Biaxial strain in the (001) plane as a means of setting the mean nearest-neighbour distance of Mg10GaTl (C2)

At which biaxial strain in the (001) plane does the mean nearest-neighbour distance of Mg10GaTl (C2) attain 3.056 Å, within a tolerance of 0.005 Å? This question is addressed by PBE calculations in SIESTA 5.4.2. The set of settings at which runs were possible comprises -4.5, -3, -1.5 and 0 % and no others.

We begin at -1.5 %, which gives 3.093 Å.

The current value is too high. As stretching a crystal usually moves its atoms apart, the appropriate next setting is -4.5 %, for which the calculation returned 3.004 Å.

From a linear estimate through the last two points, the target is expected near -2.7 %. We therefore run at -3 %, the closest available setting, and obtain 3.053 Å.

This value lies within the tolerance, and the search therefore ends after three runs.